### Pressure needed for a given lattice parameter a in NiPtSiGe (Pm)

We look for the pressure that brings the lattice parameter a of NiPtSiGe (Pm) to 5.35 Å, within 0.01 Å, using WC calculations in SIESTA. The accessible settings are limited to 0, 5, 10 and 15 GPa.

At 0 GPa the first run gives 5.44 Å.

The result so far is too high. As pressure usually shortens the lattice parameters, the search moves to 10 GPa, which yields 5.35 Å.

The target 5.35 Å is met within the tolerance, and the search ends.